### How the pressure sets the lattice parameter c of FeSbO2F2 (C2/c)

In this example, the question is at which pressure the lattice parameter c of FeSbO2F2 (C2/c) reaches 5.3722 Å, within 0.0100 Å. To answer it, we run calculations with PET-OMat-S in UPET. In this tutorial, the only settings we can run are 0, 2, 4, 6 and 8 GPa.

Our first try is at 2 GPa, and it gives 5.5418 Å. So far the value is too high. Since pressure usually shortens the lattice parameters, the next setting should lie on the side this points to, so we try 4 GPa. It gives 5.4748 Å. Using a straight line through the two latest results, the estimate is about 7.1 GPa. The closest setting we can use is 8 GPa, and it yields 5.3680 Å. Here the result matches the target of 5.3722 Å within the tolerance, and the search ends.